Crystals that contain silicon and their maximum zone-centre phonon frequencies without LO shift: finding the one we needed

Among 12 crystals that contain silicon, we looked for a crystal whose maximum zone-centre phonon frequency without LO shift came to 327.0 cm⁻¹, to within 20.0 cm⁻¹, running PW91 in SIESTA for one candidate at a time.

The mean atomic mass of every candidate was already known and was listed as follows.

| candidate | structure | mean atomic mass (u) |
|---|---|---|
| Si2Ge | P3m1 | 42.93 |
| Ti2Pt2SiGe | P-4m2 | 97.77 |
| MgSiO3 | R-3 | 20.08 |
| BaSi2 | CdI2 type | 64.50 |
| SiO2 | rutile | 20.03 |
| IrSi | CsCl type | 110.15 |
| SiC | wurtzite | 20.05 |
| CdSiSbN | P3m1 | 69.07 |
| CrSi2 | fluorite | 36.06 |
| Si2Ge | P-3m1 | 42.93 |
| MoSi2 | P6_222 | 50.71 |
| TiSi | rock salt | 37.98 |

The choice was guided by earlier results for crystals that contain silicon, where those with a higher mean atomic mass mostly had a lower maximum zone-centre phonon frequency without LO shift. The first candidate was Si2Ge (P-3m1), and its maximum zone-centre phonon frequency without LO shift came out as 485.7 cm⁻¹. That was too high, so the next crystal had a higher mean atomic mass. It was BaSi2, with 64.50 u, and it gave 377.8 cm⁻¹. Joining the last two results with a straight line, we put the target at a mean atomic mass of roughly 74.66 u. We took CdSiSbN, the closest one left at 69.07 u, and got 827.4 cm⁻¹. For CdSiSbN the value went the wrong way, which showed that mean atomic mass did not tell the whole story. The search continued. To bring the value down, the next pick had a higher mean atomic mass. It was IrSi, whose mean atomic mass was 110.15 u, and the result was 165.7 cm⁻¹. A straight line through the last two results put the target at a mean atomic mass of about 100.14 u. Of the crystals left, Ti2Pt2SiGe came nearest, with 97.77 u, and it gave 330.2 cm⁻¹. This was the crystal we wanted, so we stopped there.